# Selection of crystals of three elements with a given shear modulus

We search 13 crystals of three elements for a shear modulus of 31 GPa, within 5 GPa, calculating one candidate at a time with GFN1-xTB in tblite 0.8.0.

The table below lists the mean nearest-neighbour distance of each candidate from earlier calculations.

| candidate | structure | mean nearest-neighbour distance (Å) |
|---|---|---|
| In6AsP5 | R3 | 2.588 |
| B2PN | Amm2 | 1.572 |
| Ag2ICl | R-3m | 2.901 |
| Ge4Sn5Pb | R3m | 2.624 |
| Cu3IBr2 | P-3m1 | 2.767 |
| B4AsP3 | R3m | 1.987 |
| Si4Ge3C | P-43m | 2.202 |
| Si3SnC4 | Amm2 | 1.930 |
| SiGe3C4 | Pm-3m | 2.168 |
| TiRu3O8 | C2/m | 1.875 |
| Ti3SiS8 | C2/m | 2.287 |
| Al4As3P | Pm | 2.390 |
| Ti4CN3 | Pmmm | 2.088 |

Among crystals of three elements, a larger mean nearest-neighbour distance has mostly gone with a lower shear modulus in earlier results, and the search uses this as a guide.

1. The search begins with SiGe3C4. Its shear modulus is 131 GPa.
2. Being above the target, this calls for a larger mean nearest-neighbour distance. Ag2ICl, at 2.901 Å, gives 12 GPa.
3. From a straight line through the two latest results, the target corresponds to a mean nearest-neighbour distance of roughly 2.784 Å. Among the remaining crystals, Cu3IBr2 (2.767 Å) is closest. Its result is 22 GPa.
4. A straight line through the last two results puts the target at a mean nearest-neighbour distance of about 2.646 Å. Of the remaining candidates, Ge4Sn5Pb comes nearest (2.624 Å) and gives 17 GPa.
5. The result for Ge4Sn5Pb moved away from the target, against the rule of thumb, so the mean nearest-neighbour distance is not all that counts. The search continues. Being below the target, this calls for a smaller mean nearest-neighbour distance. In6AsP5, at 2.588 Å, gives 24 GPa.
6. The value is too low, so we turn to Al4As3P, whose mean nearest-neighbour distance is smaller at 2.390 Å. Its result is 31 GPa.

This crystal satisfies the tolerance and is the one looked for, and the search concludes after six runs.